This section follows a search among 9 crystals that contain phosphorus for a minimum direct gap of 1.036 eV, within 0.030 eV, in which the candidates are calculated one at a time with PBE+rVV10L in VASP 6.6.1. The crystal structures used here had been relaxed beforehand with PBEsol. For guidance we have the mean atomic mass of each candidate, which is known in advance and given in the following table.

```
candidate  structure  mean atomic mass (u)
AlInP2         F-43m                 50.94
Li3PO4        I4/mmm                 14.47
InP         wurtzite                 72.90
InCuSn2P4        I-4                 67.46
AlBP2          P-4m2                 24.93
K4ZnP2          R-3m                 40.53
Al2SbP         P-4m2                 51.67
P2Se5           Fdd2                 65.26
Ga2InP3         C222                 57.86
```

Earlier results for crystals that contain phosphorus show that those with a higher mean atomic mass mostly have a smaller minimum direct gap. This guides the choice among the candidates. Taking Al2SbP as the first candidate, we obtain a minimum direct gap of 0.573 eV. This is too low, so a crystal with a lower mean atomic mass comes next: K4ZnP2, whose mean atomic mass is 40.53 u. It gives 1.047 eV. That agrees with 1.036 eV within the tolerance, so this crystal is the one we were looking for.